## Screening of crystals with the half-Heusler structure for lattice parameter a

Among 11 crystals with the half-Heusler structure, a crystal with a lattice parameter a of 5.98 Å within 0.05 Å is sought. The lattice parameter a is obtained for one candidate after another from PBE calculations in VASP.

For all candidates, the mean atomic mass is available in advance, as given in the following table.

| candidate | mean atomic mass (u) |
|---|---|
| HfNiSn | 119 |
| LiZnN | 29 |
| LiZnAs | 49 |
| SrCuSb | 91 |
| HfMoSi | 101 |
| LiZnP | 34 |
| TiPtSi | 90 |
| NbCoSb | 91 |
| YInPd | 103 |
| AlCoNi | 48 |
| RbAgSe | 91 |

Earlier results for crystals with the half-Heusler structure show that those with a higher mean atomic mass mostly have a larger lattice parameter a. This guides the choice of the next candidate.

1. The search begins with AlCoNi. Its lattice parameter a is calculated as 5.49 Å.
2. Since the result falls short of the target, the next candidate should have a higher mean atomic mass. This is SrCuSb (91 u), which gives 6.82 Å.
3. With the result too high, a candidate with a lower mean atomic mass is selected, namely LiZnAs at 49 u. It yields 5.97 Å.

This crystal matches the target of 5.98 Å within the tolerance. The search ends after three runs.